The question is which biaxial strain in the (001) plane gives Sr3Co2Cl2O5 (I4/mmm) a mean nearest-neighbour distance of 2.2455 Å, allowing 0.0020 Å. It is settled by PBEsol calculations in VASP 6.6.1. Calculations are available only at the following settings: -2, -1, 0, +1 and +2 %.

At 0 %, the starting point, the result is 2.2282 Å. It is known that stretching a crystal usually moves its atoms apart. With the current value too low, the next run uses +1 % and yields 2.2368 Å. A straight line through the last two runs reaches the target at about +2.0 %. The nearest available setting is +2 %, which gives 2.2466 Å. The run at +2 % gives 2.2466 Å, which meets the target. In total three runs were needed.